Searching crystals of space group Pc for a chosen band gap

In this example, the question is which of 11 crystals of space group Pc has a band gap of 5.39 eV, within 0.20 eV. We calculate the band gap for one candidate at a time, using r2SCAN in GPAW.

The following table shows the mean atomic mass of each candidate, known in advance.

\begin{tabular}{lr}
\hline
candidate & mean atomic mass (u) \\
\hline
LuTaO4 & 69.99 \\
TaNbP2 & 83.95 \\
Li2ZnSnS4 & 40.78 \\
TaNbW2Si6Ge2 & 79.61 \\
TaNbAs2 & 105.92 \\
ZrHfSe4 & 97.60 \\
HfTa2NbV2C4 & 78.32 \\
Na2MgSiO4 & 20.30 \\
Mg2SiGeN4 & 25.67 \\
MgZnCl4 & 38.58 \\
Sc3InO6 & 34.57 \\
\hline
\end{tabular}

For crystals of space group Pc, earlier results show a common pattern: when the mean atomic mass is higher, the band gap is mostly smaller. Let's use that to pick candidates. To start, we calculate ZrHfSe4 and obtain 1.00 eV. That falls short, so the next candidate is MgZnCl4, with a lower mean atomic mass of 38.58 u. Its result is 5.35 eV. At 5.35 eV, MgZnCl4 meets the target, and the search is complete after two runs.